At what pressure does the maximum zone-centre phonon frequency without LO shift of ZrO2 (P4_2/nmc) come to 649 cm⁻¹, within 4 cm⁻¹? I answered this with r2SCAN calculations in VASP 6.6.1. Because the available runs cover just 0, 5, 10, 15 and 20 GPa, the question can only be answered to the resolution of these settings.

At 20 GPa, the first calculation gives 731 cm⁻¹.

The first run used the setting at one end of the available range, and the value it gave was too high. This meant that only the settings on one side of it were left to try, so the next run used 15 GPa, which gave 712 cm⁻¹.

The last two runs, joined by a straight line, point to about -1.6 GPa. At 0 GPa, the closest setting to that, the value is 648 cm⁻¹.

Since this is within the tolerance, the search stopped at this point, having taken three runs.